Search among films with (11-20) faces for a crystal with a given surface energy

Calculations with PBE in the unnamed code were run on one candidate at a time to find which of 12 films with (11-20) faces had a surface energy of 0.5 J/m², within 0.1 J/m². Earlier calculations had already given mean nearest-neighbour distance for every candidate. These values are listed below.

```
candidate	crystal structure	film	mean nearest-neighbour distance (Å)
HfAl(11-20)	WC type	6.1 Å	2.8440
BN(11-20)	wurtzite	12.8 Å	1.5266
Nb3CN2(11-20)	P-6m2	6.0 Å	2.1114
InB3Sb2P2(11-20)	R3m	5.6 Å	2.1206
Ni3CuSn2(11-20)	P-6m2	4.3 Å	2.5685
LiGaTe2(11-20)	R3m	15.4 Å	2.6035
MgAlInO4(11-20)	R3m	8.3 Å	1.9271
BaSb2O6(11-20)	P-31m	5.4 Å	2.0018
Mg2Hg2SeS3(11-20)	R3m	6.3 Å	2.4547
GaInN2(11-20)	R3m	10.2 Å	1.9805
ZnCd3Te2Se2(11-20)	P3m1	11.1 Å	2.6391
ZnHg4S5(11-20)	R3m	4.2 Å	2.4306
```

For films with (11-20) faces, earlier results indicated that surface energy mostly fell as mean nearest-neighbour distance rose, with a larger mean nearest-neighbour distance giving a lower surface energy. Candidates were chosen accordingly.

The first calculation, for GaInN2(11-20), gave 1.2 J/m². The result was above the target, so the next candidate had a larger mean nearest-neighbour distance. This was ZnHg4S5(11-20) (2.4306 Å), which gave 0.1 J/m². The last two results, joined by a straight line, suggested a mean nearest-neighbour distance of about 2.2669 Å. The next run was therefore for InB3Sb2P2(11-20), at 2.1206 Å, and gave 0.7 J/m². Outcome of the search: no match. Following the results and the rule used to choose candidates, the mean nearest-neighbour distance of the wanted crystal was expected to lie between 2.1206 Å and 2.4306 Å. No untried candidate was in that window. The closest value, 0.7 J/m², came from InB3Sb2P2(11-20).